## Locating a target density of states near the Fermi level within films that contain yttrium

The search concerns which of 11 films that contain yttrium has a density of states near the Fermi level of 0.780 states/eV per atom to within 0.040 states/eV per atom. Candidates are evaluated one by one using PBE in Quantum ESPRESSO.

Earlier calculations provide the mean nearest-neighbour distance of every candidate, and these values are collected below.

```
candidate        crystal structure                     film  mean nearest-neighbour distance (Å)
YNi(001)                      Pnma                   11.0 Å                                 2.63
YZr3(10-11)                      –   10 Å, Y at the surface                                 3.13
YAlPd(10-10)                 P-62m                   12.4 Å                                 2.74
Y3Ag2(100)                       –   8 Å, Ag at the surface                                 2.98
Y3AgAu(100)                      –   8 Å, Au at the surface                                 2.98
YCd2(11-20)                 P6/mmm                    7.4 Å                                 3.04
YInPb2P2S2(110)                  –  12 Å, In at the surface                                 2.82
YCo2B2(101)                 I4/mmm                   10.0 Å                                 2.13
YNbSi4(010)                   Amm2                    7.3 Å                                 2.55
YS(001)                  rock salt                   16.6 Å                                 2.70
YCu(110)                 CsCl type                   12.3 Å                                 2.91
```

Among films that contain yttrium, a higher density of states near the Fermi level has mostly been found together with a larger mean nearest-neighbour distance in earlier work. The selection is guided accordingly.

The first candidate, YCd2(11-20), yields a density of states near the Fermi level of 1.238 states/eV per atom. The result lies above the target, and the next candidate is therefore YS(001), whose mean nearest-neighbour distance is smaller at 2.70 Å. A value of 0.408 states/eV per atom is obtained. The target is estimated at a mean nearest-neighbour distance of about 2.85 Å by a straight line through the last two points, and YInPb2P2S2(110), with 2.82 Å, is the closest remaining choice. It gives 0.251 states/eV per atom. This result for YInPb2P2S2(110) runs counter to the rule of thumb, so the mean nearest-neighbour distance cannot be the sole determining factor. The search continues with the remaining candidates. A larger mean nearest-neighbour distance is sought next because the value is too low, and Y3Ag2(100), with a mean nearest-neighbour distance of 2.98 Å, gives 1.345 states/eV per atom. A straight line through the last two results places the target at a mean nearest-neighbour distance of about 2.90 Å. Of the remaining candidates, YCu(110) (2.91 Å) lies closest and gives 0.794 states/eV per atom. With this value, the target of 0.780 states/eV per atom is reached, and this crystal was taken as the answer after five runs.